Searching among crystals of three elements for a crystal with a chosen minimum direct gap

Among 12 crystals of three elements, one with a minimum direct gap of 5.35 eV within 0.20 eV is sought. The calculations use mBJ in VASP, one candidate at a time. These results rest on structures relaxed earlier with r2SCAN.

For all candidates the mean atomic mass is known in advance, as the table shows.

```
candidate          mean atomic mass (u)
Y2Si2O7 (Fd-3m)                   31.45
Cd3TeSe2 (P3m1)                  103.80
ScGaO3 (P6_3/mmc)                 32.54
LiAlO2 (I-42d)                    16.48
ScTlSe2 (R-3m)                   101.82
Hg5Se2S3 (Cm)                    125.71
WSnO5 (Cm)                        54.65
In2CdSe4 (P-42m)                  93.99
HfSnO4 (Pnc2)                     60.20
Ga2CdS4 (spinel)                  54.30
Li3PO4 (Pnma)                     14.47
ZrSiC2 (R3m)                      35.83
```

For crystals of three elements, earlier results indicate that minimum direct gap mostly falls where mean atomic mass is higher. The search uses this to pick candidates.

The search begins with ZrSiC2, which gives 1.56 eV. The value lies below the target. A candidate with a lower mean atomic mass is needed. Li3PO4, at 14.47 u, gives 9.00 eV. Next, Y2Si2O7 is chosen, since its mean atomic mass of 31.45 u lies nearest to the 24.95 u given by a straight line through the last two results. It gives 6.44 eV. Joining the last two results by a straight line gives a mean atomic mass of about 38.68 u. ScGaO3, with 32.54 u, is nearest among those left and yields 5.24 eV. The search is complete after four runs, since this crystal meets the target.